### CaBHO3 (P2_1/c): finding the biaxial strain in the (001) plane that gives a target volume per atom

To find the biaxial strain in the (001) plane at which CaBHO3 (P2_1/c) has a volume per atom of 10.858 Å³, within 0.020 Å³, a series of PBE calculations was run in CP2K. Runs can be performed at -2, -1, 0, +1 and +2 %, and at no settings in between.

A first calculation at +2 % returns 11.214 Å³. At this point the result is too high. It is known that stretching a crystal usually gives it more volume. This points the search toward +1 %, where the value is 11.126 Å³. A linear estimate from the last two results places the target near -2.0 %, so the next run is at -2 %, the closest available setting. It yields 10.865 Å³. This meets the target of 10.858 Å³ within the tolerance, so the search stops after three runs.